A search among crystals that contain tin for a chosen formation energy

Among 12 crystals that contain tin, we look for a formation energy of −0.64 eV/atom, within 0.10 eV/atom. Calculations with SevenNet-0 in SevenNet test the candidates one after another. Each candidate has a known mean nearest-neighbour distance. These values come from earlier calculations and are listed below.

\begin{tabular}{lr}
\hline
candidate & mean nearest-neighbour distance (Å) \\
\hline
ZrTiSn2O6 (P4/mmm) & 2.1580 \\
LuAuSn (half-Heusler) & 2.8832 \\
V3Sn (Pm-3n) & 2.5548 \\
LuAuSn (P6\_3mc) & 2.8573 \\
NiCu2Sn (Amm2) & 2.5993 \\
Sr2TiSnO6 (Pmm2) & 2.1078 \\
Sr2SnPbO6 (Fm-3m) & 2.2494 \\
Ni2CuSn (Heusler) & 2.5830 \\
GeSnSb4Se8 (Cm) & 2.6760 \\
Ba4TlCdSn2 (R-3m) & 3.6941 \\
HfSn2Pb3O9 (Cmmm) & 2.1980 \\
Ba3Al2SnO8 (Cm) & 2.0548 \\
\hline
\end{tabular}

A rule from earlier results applies to crystals that contain tin. Those with a larger mean nearest-neighbour distance mostly have a higher formation energy. So the mean nearest-neighbour distance guides the choice.

The search begins with Ba3Al2SnO8. It gives −2.52 eV/atom. The value is below the target. Next is LuAuSn (half-Heusler), with a larger mean nearest-neighbour distance of 2.8832 Å. It gives −0.83 eV/atom. Below target, so the search turns to a larger mean nearest-neighbour distance. Ba4TlCdSn2 has 3.6941 Å and gives −0.57 eV/atom. The result matches −0.64 eV/atom within the tolerance. The search among the crystals stops here.